Which of 8 crystals that contain silver has a formation energy of -0.610 eV/atom, to within 0.050 eV/atom? The formation energy is obtained candidate by candidate from SCAN calculations in GPAW 26.7.0. Earlier calculations give the volume per atom of each candidate, as listed in the following table.

| candidate | volume per atom (Å³) |
|---|---|
| CdAg2Ge (Heusler) | 18.330 |
| YAgTeS (Pmm2) | 25.604 |
| AgGaS2 (I-42d) | 21.560 |
| LiAg2 (P-3m1) | 16.295 |
| ZrCu2Ag (Heusler) | 15.271 |
| LiAg2Ge (Heusler) | 15.809 |
| ZnAg2Ge (Heusler) | 16.709 |
| ScAgTeS (Pmm2) | 23.267 |

For crystals that contain silver, previous results show a lower formation energy in most cases where the volume per atom is larger. This relation directs the search. For the first candidate, LiAg2, the calculation gives -0.120 eV/atom. The value lies above the target. The search therefore moves to AgGaS2, with a larger volume per atom of 21.560 Å³, and obtains -0.621 eV/atom. With its result inside the tolerance, this crystal is the one sought, and no further candidates are examined.